Matching a set band gap: survey of crystals that contain tin

This memo sets out a search among 10 crystals that contain tin for a band gap of 0.935 eV within 0.090 eV, calculating one candidate at a time with WC in ABINIT. Structural relaxation was carried out separately, with PBEsol, prior to these calculations.

For guidance, the mean atomic mass of each candidate, already known, is tabulated below.

```
candidate	mean atomic mass (u)
Si5SnN8 (R-3m)	26.51
Ta6SnPb (Pm-3)	176.45
HfSiSn2O8 (Cmm2)	47.67
Sn4Se3S5 (Cm)	72.67
K2Sn2O3 (R-3m)	51.94
Sn4SeS7 (R3m)	64.85
Rb2Sn2O3 (R-3m)	65.19
Si5Sn3 (P-43m)	62.07
HfSnO4 (R-3m)	60.20
GeSn2Pb4C (P-4m2)	143.86
```

Among crystals that contain tin, a higher mean atomic mass has generally gone with a smaller band gap in earlier results, and the search is steered accordingly.

Starting with Ta6SnPb, the band gap comes out at 0.000 eV.

This is below the target, so a crystal with a lower mean atomic mass was chosen next: GeSn2Pb4C, whose mean atomic mass is 143.86 u. It gives 0.000 eV.

Next comes Rb2Sn2O3, chosen for its lower mean atomic mass of 65.19 u because the last result was too low, and it yields 0.955 eV.

Rb2Sn2O3 gives 0.955 eV, which satisfies the target. In total, three runs were needed.